We look for the biaxial strain in the (0001) plane that brings the mean nearest-neighbour distance of Hf2MoN3 (P-3m1) to 2.2031 Å, allowing a tolerance of 0.0004 Å. The calculations use r2SCAN in VASP. Since calculations could be done at -1.2, 0, +1.2 and +2.4 % only, the question must be answered among these values.

A first calculation at +2.4 % yields 2.2118 Å. At present the result is too high. We know that stretching a crystal usually moves its atoms apart, and this points towards 0 %. That setting gives 2.2049 Å. The step helped but was too small, so we continue to −1.2 % and find 2.2033 Å. That is close enough to 2.2031 Å, and the search stops after three runs.